Among 10 crystals of space group Pm, one with a band gap of 1.17 eV is sought. The tolerance is 0.08 eV. Calculations use r2SCAN in the unnamed plane-wave code and cover one candidate per run.

The candidates and their known mean atomic masses are as follows.

```
candidate     mean atomic mass (u)
Ag5PdSn2                     110.4
PdPtSi                       109.9
Zr2As3PS12                    45.7
BaZnSeO                       74.4
Al5In3N8                      37.0
Zr3TiAl3Ga                    59.0
Zr2HfTiSi3Ge                  70.7
Si7GeC8                       22.8
Ni3Pd3Sn2                     91.6
Zr2AsP3S12                    40.8
```

The choice of candidates relies on earlier results for crystals of space group Pm. There, the band gap mostly falls as the mean atomic mass rises. Those with a higher mean atomic mass mostly have a smaller band gap.

The search starts with Ni3Pd3Sn2. The calculated band gap is 0.00 eV.

The value lies below the target. So the next candidate should have a lower mean atomic mass. Zr3TiAl3Ga is chosen, at 59.0 u. Its result is 0.00 eV.

Too low. The next pick is Si7GeC8, whose mean atomic mass is lower, at 22.8 u. It gives 2.37 eV.

A straight line through the last two results puts the target at a mean atomic mass of about 41.1 u. Among those left, Zr2AsP3S12 comes nearest, at 40.8 u. It gives 1.70 eV.

The last two results define a straight line. It reaches the target near a mean atomic mass of 55.0 u. Zr2As3PS12 is the nearest candidate left, at 45.7 u. It gives 1.42 eV.

Outcome: no crystal found. Range expected for the mean atomic mass: 45.7 u to 59.0 u. This range follows from the results so far and the search rule. No untried candidate lies within it. Closest result: 1.42 eV, obtained for Zr2As3PS12. Runs made in total: five runs.